The goal is to find, among 10 crystals that contain indium, one with a basal-plane lattice thermal conductivity at 300 K of 10.16 W/(m K) to within 0.60 W/(m K). We compute the basal-plane lattice thermal conductivity at 300 K candidate by candidate, using r2SCAN in the unnamed plane-wave code.

Earlier calculations have the transverse speed of sound for all the candidates, listed below.

| candidate | structure | transverse speed of sound (km/s) |
|---|---|---|
| CuInS2 | I-42d | 2.396 |
| GaIn2SbAs2 | P3m1 | 2.295 |
| InCuSe2 | P-4m2 | 2.026 |
| Al3GaIn2As6 | P3m1 | 2.845 |
| Al3GaIn2Sb6 | P3m1 | 2.400 |
| Ga5InAs6 | P3m1 | 2.823 |
| Ga2InSbAs2 | P3m1 | 2.497 |
| ScInO3 | R32 | 3.660 |
| Al2GaInSb4 | P-4m2 | 2.468 |
| ScGaIn2O6 | P-6m2 | 3.452 |

So for crystals that contain indium, earlier results say the transverse speed of sound and the basal-plane lattice thermal conductivity at 300 K mostly rise together. A higher transverse speed of sound tends to mean a higher basal-plane lattice thermal conductivity at 300 K, and we pick on that basis.

1. Starting with InCuSe2, we get a basal-plane lattice thermal conductivity at 300 K of 8.22 W/(m K).
2. The result lies below the target. The next candidate therefore has a higher transverse speed of sound, namely GaIn2SbAs2 at 2.295 km/s, and gives 10.20 W/(m K).

The crystal GaIn2SbAs2 meets the target with 10.20 W/(m K), after two runs.